## Thickness of a film with (001) faces as a control on the minimum direct gap of MgO (rock salt)

For MgO (rock salt), we search for the thickness of a film with (001) faces that yields a minimum direct gap of 5.007 eV within 0.010 eV, running HSEsol calculations in VASP. We take the geometries from an earlier relaxation with PBE. Runs are available at 4.2, 8.5, 12.7 and 17 Å and at no other settings.

We begin at 8.5 Å and obtain 4.931 eV. The first value is too low, but the way up is not yet clear. A run at 17 Å gives 5.041 eV. The results at 8.5 Å and 17 Å fall on either side of the target. A run at 12.7 Å, in between, gives 5.007 eV. The value now falls within the tolerance, which ends the search after three runs.